To find a Debye temperature of 533 K within 20 K among 14 crystals that contain oxygen, we calculated the candidates one at a time with SevenNet-0 in SevenNet. Earlier calculations give the volume per atom of each candidate, listed below.

| candidate | structure | volume per atom (Å³) |
|---|---|---|
| Al2In2SiO8 | C2/m | 11.327 |
| MgTiO3 | R-3c | 10.519 |
| MnCoO3 | R-3 | 10.036 |
| HfSiSn2O8 | Immm | 11.464 |
| Ba2TiTaO6 | P4/mmm | 13.740 |
| Zn2PbO4 | Cmmm | 13.169 |
| Y2TaAs3O | Immm | 21.691 |
| Al4SiO8 | C2/m | 9.805 |
| LiGa2AgO4 | P3m1 | 12.713 |
| CaInAsO | P6_3mc | 22.178 |
| Zr2NO | R-3m | 12.272 |
| NaLaZr2O6 | P4/mmm | 14.400 |
| Sc2GaInO6 | P-6m2 | 12.395 |
| SiGeSn2O8 | Pmmm | 10.821 |

For crystals that contain oxygen, earlier results point to a rule: a larger volume per atom usually means a lower Debye temperature. That guides the choice of candidates. We start with NaLaZr2O6, which gives 507 K. That is too low, so next comes a crystal with a smaller volume per atom: Ba2TiTaO6, at 13.740 Å³. It gives 472 K. Ba2TiTaO6 didn't behave as the rule of thumb suggests, and the result drifted from the target. Other factors besides the volume per atom matter here, and we keep going. Since that is too low, we pick Zr2NO, whose volume per atom is smaller at 12.272 Å³. Its result is 378 K. Against the rule of thumb, Zr2NO moved the result away from the target. The volume per atom clearly isn't the whole story, so the search goes on. Since that is too low, we pick Al4SiO8, whose volume per atom is smaller at 9.805 Å³. Its result is 825 K. From the last two results, a straight line suggests a volume per atom of roughly 11.417 Å³. We try HfSiSn2O8 (11.464 Å³), the nearest remaining, and get 525 K. So this is the crystal we were looking for.